# Which share of As replaced by P gives the wanted mean nearest-neighbour distance for Ga2In2Sb3As (Cm)

This search looks for the share of As replaced by P that gives Ga2In2Sb3As (Cm) a mean nearest-neighbour distance of 2.599 Å. The tolerance is 0.002 Å. Each run uses PBEsol in the unnamed plane-wave code. Only 0, 33.3, 66.7 and 100 % can be used. Other settings are not available for runs.

The first run is at 33.3 %. It gives 2.580 Å.
Too low so far. To find the direction, the next run is at 0 %. The result is 2.599 Å.
The result meets the target of 2.599 Å within the tolerance. The search stops after two runs.